This entry searches 11 crystals of space group C2/m for a net spin moment per atom of 0.29 μB, within 0.05 μB. Each candidate is calculated in turn with PBEsol in VASP 6.6.1.

For each candidate, the density of states near the Fermi level is known from earlier calculations. The values follow.

```
candidate   DOS within 0.2 eV of the Fermi level (states/eV per atom)
SrScFe4Ge4                                                        1.0
Co3Pd2                                                            0.9
FePt                                                              0.8
VCr2As2I2                                                         0.4
Cr3Te4                                                            0.4
Nb3CrN4                                                           0.5
MnFe2Co2                                                          1.1
Sr2NbRuO6                                                         0.3
Mn2Au5                                                            0.3
Co4Ni                                                             1.1
ScFeBi2O6                                                         0.4
```

For crystals of space group C2/m, the density of states near the Fermi level and the net spin moment per atom mostly rise together. Earlier results show this. The choice of the next candidate follows it. The search starts with Co4Ni. The result is 1.41 μB. The result is above the target. The next candidate should have a lower density of states near the Fermi level. Nb3CrN4, at 0.5 states/eV per atom, gives 0.29 μB. This crystal is the one sought. The search ends.